Question: which of 9 films with (0001) faces has a surface energy of 0.921 J/m², within 0.060 J/m²? Surface energy was calculated one candidate at a time with WC in SIESTA.

The table lists the mean nearest-neighbour distance for each candidate, from previous calculations.

```
candidate     crystal structure    film  mean nearest-neighbour distance (Å)
In2O3(0001)                R-3c   7.3 Å                                2.087
Ag3Sn(0001)            P6_3/mmc   4.7 Å                                2.949
Ti2O3(0001)                R-3c   9.3 Å                                1.925
CoNi2(0001)               P-3m1  18.0 Å                                2.431
Ga2Se3(0001)               R-3c   8.8 Å                                2.580
Pb(0001)                    hcp  14.6 Å                                3.432
Li3Ag(0001)            P6_3/mmc  11.6 Å                                2.739
Rh2O3(0001)                R-3c   7.0 Å                                1.970
GeO2(0001)               P3_121   9.4 Å                                1.768
```

For films with (0001) faces, previous results show a trend: larger mean nearest-neighbour distance, mostly lower surface energy. The choice of candidates follows it. First candidate: Pb(0001), with a surface energy of 0.456 J/m². Below target, so the next candidate has a smaller mean nearest-neighbour distance: Ag3Sn(0001) at 2.949 Å. It gives 0.908 J/m². This crystal meets the target within the tolerance. Total: two runs.